Searching crystals of space group P2/m for a wanted minimum direct gap

The question is which of 8 crystals of space group P2/m has a minimum direct gap of 0.43 eV, to within 0.10 eV. To answer it, we calculate the minimum direct gap candidate by candidate, using rev-vdW-DF2 in VASP 6.6.1.

Here is the formation energy for each candidate, as found in earlier calculations:

| candidate | formation energy (eV/atom) |
|---|---|
| CdPbI4 | −0.8894 |
| ScSbTeSe2 | −0.8384 |
| GeBiSbTe4 | −0.1516 |
| MgZnBr4 | −1.4127 |
| GeSnSb8S14 | −0.3720 |
| CdPbBr4 | −1.1012 |
| ZrHfSe4 | −1.3580 |
| CdPbCl4 | −1.2293 |

Earlier results tell us something useful about crystals of space group P2/m: when the formation energy is higher, the minimum direct gap is mostly smaller. This guides which candidate we pick.

We begin with CdPbI4, and the result is 2.34 eV. We are above the target, which points to a higher formation energy. The next candidate is GeBiSbTe4, with a formation energy of −0.1516 eV/atom, and it gives 0.37 eV. So this is the crystal we were looking for, and the search stops here after two runs.